### Which of the crystals of space group C2/m that contain oxygen has the wanted band gap

We now ask which of 11 crystals of space group C2/m that contain oxygen has a band gap of 3.15 eV, within 0.20 eV. The band gap is calculated with revPBE in Quantum ESPRESSO, one candidate at a time. Before these calculations, the structures were relaxed with a different method, PBEsol. The table below lists the mean atomic mass of each candidate, which is already known.

```
candidate   mean atomic mass (u)
Ga2O3                       37.5
NaLiAl2O4                   18.5
LiAg7O4                     68.8
Si3SnO8                     27.6
CdCu2SnO4                   52.8
NaCrO2                      26.7
Y2Si2O7                     31.5
Si3GeO8                     23.7
Si6GeSnO16                  25.7
AgBiO2                      87.2
LaTaO4                      64.0
```

To choose among the candidates, we use a trend seen in earlier results for crystals of space group C2/m that contain oxygen: those with a higher mean atomic mass mostly show a smaller band gap.

For Y2Si2O7, the first crystal we calculate, the band gap is 5.24 eV. That lies above the target, so we look for a higher mean atomic mass. The choice is CdCu2SnO4, whose mean atomic mass is 52.8 u, and the result is 0.18 eV. The last two results give a linear estimate. The target should lie at a mean atomic mass of about 40.3 u. Among those left, Ga2O3 is closest at 37.5 u. It yields 2.47 eV. So the search ends without a match. Taking the results so far together with the rule that guided the search, the crystal we want should have a mean atomic mass between 31.5 u and 37.5 u, yet none of the candidates we have not tried falls in that range. The closest we came was Ga2O3, at 2.47 eV.